Selecting from films that contain indium by surface energy

Problem: which of the 13 films that contain indium has a surface energy of 0.266 J/m², to within 0.030 J/m²? The surface energy is calculated with PBE in the unnamed plane-wave code, one candidate at a time.

The following table lists the mean nearest-neighbour distance for each candidate, taken from earlier calculations.

| candidate | crystal structure | film | mean nearest-neighbour distance (Å) |
|---|---|---|---|
| GaIn5As6(010) | Cm | 13.0 Å | 2.599 |
| Ga3InSb4(11-20) | R3m | 6.7 Å | 2.707 |
| In4P3N(11-20) | R3m | 10.2 Å | 2.403 |
| InN(10-10) | wurtzite | 6.2 Å | 2.091 |
| Sc3InN4(110) | P4/mmm | 6.8 Å | 2.214 |
| CuInS2(11-20) | P6_3/mmc | 3.9 Å | 2.259 |
| AlIn4Sb3As2(11-20) | R3m | 6.8 Å | 2.698 |
| GaInSbAs(11-20) | R3m | 4.4 Å | 2.560 |
| In2WO6(001) | P4_2/mnm | 19.3 Å | 1.981 |
| In2Ni3Bi2(110) | C2/m | 4.0 Å | 2.548 |
| In2SbP(11-20) | P3m1 | 13.3 Å | 2.639 |
| InAs(110) | zinc blende | 4.4 Å | 2.622 |
| AlInP2(11-20) | R3m | 16.2 Å | 2.415 |

Among films that contain indium, a larger mean nearest-neighbour distance has mostly gone with a lower surface energy in earlier results, and we use this to choose. First, In2WO6(001): 1.088 J/m². The value is too high. Moving to a larger mean nearest-neighbour distance, GaInSbAs(11-20) (2.560 Å) gives 0.255 J/m². The result agrees with the target of 0.266 J/m² within the tolerance, so this is the crystal sought.